**Finding the pressure that gives BaBr2 (Pnma) a desired minimum optical phonon frequency**

At which pressure does the minimum optical phonon frequency of BaBr2 (Pnma) come to 31.7 cm⁻¹, within 2.0 cm⁻¹? We settle this by calculations with PBEsol in VASP 6.6.1. Calculations are available only at the following settings: 0, 2, 4 and 8 GPa.

At 0 GPa, the first run gives 28.1 cm⁻¹. The opening run was placed at the edge of the range of settings. Its result fell short of the target, which leaves only the settings on one side to explore. Moving to 4 GPa gives 43.5 cm⁻¹. The runs at 0 GPa and 4 GPa fall on either side of the target. A run at 2 GPa, between the two, gives 37.4 cm⁻¹. No available setting reaches the target of 31.7 cm⁻¹ within the tolerance. The neighbouring settings 0 GPa and 2 GPa give results on either side of the target, but both fall outside it. The closest is 0 GPa, with 28.1 cm⁻¹. A straight line between the two results would reach the target at about 0.8 GPa.